The search concerns which of 12 crystals of three elements has a mean nearest-neighbour distance of 2.626 Å to within 0.030 Å. Candidates are evaluated one by one using vdW-DF3-opt2 in Quantum ESPRESSO 7.5.

The candidates are listed below together with their known mean atomic masses.

| candidate | structure | mean atomic mass (u) |
|---|---|---|
| AlCoGe | P4/nmm | 52.8 |
| Ge3Te2Se | P3m1 | 92.0 |
| InAlN2 | Pmn2_1 | 42.5 |
| InCuPd2 | P4/mmm | 97.8 |
| Zn4SeS3 | P-43m | 54.6 |
| Ca2Ti2O5 | P4/mmm | 28.4 |
| PdPtSi | half-Heusler | 109.9 |
| AlInP2 | Pmn2_1 | 50.9 |
| AlCd2Cu5 | I4/mmm | 71.2 |
| ZnCd3O4 | Pm-3m | 58.3 |
| Ti3TaGe2 | I4mm | 78.3 |
| ScAgO2 | P6_3/mmc | 46.2 |

In previous results for crystals of three elements, the mean atomic mass and the mean nearest-neighbour distance tend to rise together, so a higher mean atomic mass is taken to indicate a larger mean nearest-neighbour distance when candidates are selected. Calculation of the first candidate, AlCoGe, gives 2.414 Å. As the result is too low, AlCd2Cu5 is calculated next, its mean atomic mass of 71.2 u being higher. It yields 2.562 Å. A linear estimate from the last two results puts the target near a mean atomic mass of 79.2 u. The nearest remaining candidate, Ti3TaGe2, with 78.3 u, yields 2.621 Å. The target of 2.626 Å is thus met by this crystal, and no further candidates were examined.